We searched for the biaxial strain in the (0001) plane that gave ZnCdO2 (R3m) a volume per atom of 14.266 Å³, within 0.020 Å³. The calculations used PBE+D3(BJ) in GPAW 26.7.0. We could run the calculations at -1, 0, +1 and +2 % and at no other settings.

The search began at -1 %, which gave 13.949 Å³. Stretching a crystal usually gives it more volume. The value so far was too low, so this fixed the side to search. We ran 0 % and obtained 14.110 Å³. We drew a straight line through the last two results. It hit the target near +1.0 %. We ran the closest setting, +1 %, and got 14.268 Å³. That met the tolerance. The search was over after three runs.